Task: among 11 crystals that contain zinc, find one with a band gap of 2.17 eV, within 0.20 eV. Each candidate is calculated in turn with HSEsol in the unnamed code. Before these calculations, the structures were relaxed with PBE. Each candidate's mean atomic mass is known in advance. It is given below.

| candidate | structure | mean atomic mass (u) |
|---|---|---|
| MgZn2O3 | P-3m1 | 33.8 |
| Zn2Cd3S5 | Cm | 62.8 |
| ScZn2Ga3O8 | R-3m | 36.6 |
| Zn2NiO3 | P-3m1 | 39.6 |
| TiZnO3 | Pna2_1 | 32.2 |
| InGaZnO4 | R3m | 44.8 |
| MgZnGe2O6 | R3 | 33.1 |
| ZnIn2PbO6 | P-6m2 | 59.8 |
| ZnCdGe2O4 | Cm | 48.4 |
| ZnAl2PbO6 | P-6m2 | 42.3 |
| ZnCdGeO4 | Pmma | 44.9 |

Earlier results for crystals that contain zinc help here. In these, the band gap is mostly smaller when the mean atomic mass is higher.

First candidate: ZnIn2PbO6. Result: 0.00 eV. The result is below the target. We pick a crystal with a lower mean atomic mass. This is ZnCdGeO4, at 44.9 u. It gives 2.12 eV. This crystal fits. The search stops here.